We look for the share of N replaced by C at which ZrN (rock salt) has a lattice parameter c of 4.7102 Å. A result within 0.0060 Å of this counts as a match. All runs use PBE in VASP 6.6.1. We cannot choose any setting we like here. The only ones we can run are 0, 33.3, 66.7 and 100 %.

To start, we run the calculation at 33.3 %. It gives 4.6267 Å. We are too low so far. A single run does not show which way to go, so a second run at 100 % is needed. It gives 4.7102 Å. That result lies within the tolerance, and we can stop here. The search took two runs.